A crystal with a prescribed minimum direct gap from among crystals that contain germanium

Among 12 crystals that contain germanium, I looked for one with a minimum direct gap of 0.831 eV within 0.020 eV, calculating the minimum direct gap with PBEsol in GPAW 26.7.0 for one candidate at a time. I took the crystal structures from earlier relaxations performed with rev-vdW-DF2.

The table below gives the known mean atomic mass of every candidate.

```
candidate           mean atomic mass (u)
GeBi4Te7 (P-3m1)                   150.1
Lu2Ge2O5 (P-3m1)                    63.9
ScGeSb3Te7 (P3m1)                  114.7
GeBiSbTe4 (R3m)                    130.5
GeBi2Sb2Te7 (P3m1)                 135.6
Y2Ge2O5 (P-3m1)                     44.8
Ge8Se7S (Pm)                        72.9
Ge3SnSe3S (Pm)                      75.7
GeSnS2 (Pmc2_1)                     63.9
Ge2BiSb3Te8 (Cm)                   124.3
Ge2Sn2Te3Se (Pm)                   105.6
GeBiSbSe4 (Cm)                     102.8
```

Earlier results for crystals that contain germanium show that those with a higher mean atomic mass mostly have a smaller minimum direct gap. I used this trend to guide the choice of candidates.

1. The search opened with GeBiSbSe4, which yielded 0.361 eV.
2. With the result too low, I selected Y2Ge2O5, which has a lower mean atomic mass of 44.8 u. It yielded 0.834 eV.

I find that Y2Ge2O5 satisfies the target with 0.834 eV, reached after two runs in total.